One candidate at a time, PET-OMat-S runs in UPET look for a crystal among 9 crystals of space group I4/m that contain molybdenum with a maximum zone-centre phonon frequency without LO shift of 153 cm⁻¹, within 20 cm⁻¹.

The mean nearest-neighbour distance of every candidate is known from earlier calculations and listed below.

```
candidate,mean nearest-neighbour distance (Å)
MgMoPb2O6,2.095
Ca2TiMoO6,2.069
Sr2MgMoO6,2.085
Pt4Mo,2.751
Li4MoO4,1.931
MgCd2MoO6,2.020
Ba2CuMoSe6,2.683
Ni4Mo,2.534
Sr2CdMoS6,2.558
```

The choice is guided by earlier results for crystals of space group I4/m that contain molybdenum: a larger mean nearest-neighbour distance has mostly come with a lower maximum zone-centre phonon frequency without LO shift.

The first candidate, Ca2TiMoO6, gives 789 cm⁻¹. The result is too high. Next comes Pt4Mo, whose mean nearest-neighbour distance is larger (2.751 Å). It gives 166 cm⁻¹. The result meets the target of 153 cm⁻¹, which ends the search with this crystal.